**Screening crystals that contain iron for a target density**

Among 11 crystals that contain iron, I looked for one with a density of 8.078 g/cm³ within 0.300 g/cm³, calculating the density with MACE-MPA-0 in MACE 0.3.16 for one candidate at a time. The following table lists the mean atomic mass, already known for every candidate.

```json
[
  {"candidate": "Ba2Al3FeO8", "structure": "P3", "mean atomic mass (u)": 39},
  {"candidate": "FePdPt2", "structure": "P4/mmm", "mean atomic mass (u)": 138},
  {"candidate": "Fe2Si", "structure": "P6_3/mmc", "mean atomic mass (u)": 47},
  {"candidate": "CaFeF4", "structure": "I4/mcm", "mean atomic mass (u)": 29},
  {"candidate": "Mg3FeSi2O8", "structure": "Pmc2_1", "mean atomic mass (u)": 22},
  {"candidate": "Ti4FeCoIr2", "structure": "R-3m", "mean atomic mass (u)": 86},
  {"candidate": "Fe3Co2Ni", "structure": "P-3m1", "mean atomic mass (u)": 57},
  {"candidate": "V2FeCo5N2", "structure": "Fmmm", "mean atomic mass (u)": 48},
  {"candidate": "Fe7W", "structure": "Im-3m", "mean atomic mass (u)": 72},
  {"candidate": "FeMoSi2", "structure": "P2_1", "mean atomic mass (u)": 52},
  {"candidate": "Fe2Ni2Pt", "structure": "Cm", "mean atomic mass (u)": 85}
]
```

The choice of candidates was guided by earlier results for crystals that contain iron, in which a higher mean atomic mass was mostly accompanied by a higher density.

I began with Fe7W and found a density of 9.843 g/cm³. Since the result is above the target, the next candidate was Fe3Co2Ni, with a lower mean atomic mass of 57 u. This gave 8.147 g/cm³. This matches the target of 8.078 g/cm³ within the tolerance, so the search ended here after two runs.